The aim is to find, among 14 crystals of four elements, a crystal whose minimum direct gap is 3.3 eV to within 0.1 eV. Candidates were calculated one after another using PBE in Quantum ESPRESSO. The table below gives, for each candidate, the formation energy obtained in earlier calculations.

\begin{tabular}{lr}
\hline
candidate & formation energy (eV/atom) \\
\hline
Al2Ga3In3N8 (P3m1) & -0.398 \\
LaYSc2O6 (P3m1) & -3.373 \\
Li2TaSbO6 (R-3) & -2.149 \\
CsTlPb2F6 (R3) & -2.347 \\
Al4Ga3As3P4 (R3m) & -0.487 \\
BaPbAsBr (Pmm2) & -0.870 \\
LaYSc2O6 (Pm) & -3.408 \\
Zn2Al3GaO8 (Cm) & -2.221 \\
ZnHgPbTe3 (P3m1) & -0.240 \\
SrCaZr2O6 (Imm2) & -3.289 \\
CsYHf2O6 (P4/mmm) & -3.094 \\
Pb6TeSe2S3 (P4/mmm) & -0.517 \\
AlIn3As2P2 (Amm2) & -0.297 \\
ScAlGa2N4 (P-4m2) & -0.922 \\
\hline
\end{tabular}

Among crystals of four elements, a higher formation energy has in earlier results mostly gone together with a smaller minimum direct gap, and the search makes use of this. Starting with Al4Ga3As3P4, the result is 1.2 eV. As the result falls short of the target, the search moves to a lower formation energy. The next candidate, CsTlPb2F6 (-2.347 eV/atom), yields 3.9 eV. The last two results define a straight line. It reaches the target at a formation energy of about -1.934 eV/atom. Among those left, Li2TaSbO6 is closest, at -2.149 eV/atom, and gives 3.3 eV. Since the value is within the tolerance, this crystal is identified as the one sought, and no further candidates need to be examined.